Suppose we need the Fermi velocity of NbB2 (P6/mmm) to be 8.38 ×10⁵ m/s, to within 0.02 ×10⁵ m/s. At which biaxial strain in the (11-20) plane does that happen? Calculations with PBEsol in Quantum ESPRESSO can tell us. For this question, the allowed settings are -1, 0, +1 and +2 %. A run at any other setting is not possible.

Starting at 0 %, the result is 8.25 ×10⁵ m/s. Too low so far. One run is not enough to tell the direction, so the next calculation is at +1 %, giving 8.07 ×10⁵ m/s.

Next, we draw a straight line through the last two points. It meets the target near -0.7 %, so we run at -1 %, the closest setting, and get 8.38 ×10⁵ m/s. Here the result matches the target of 8.38 ×10⁵ m/s within the tolerance, and the search ends.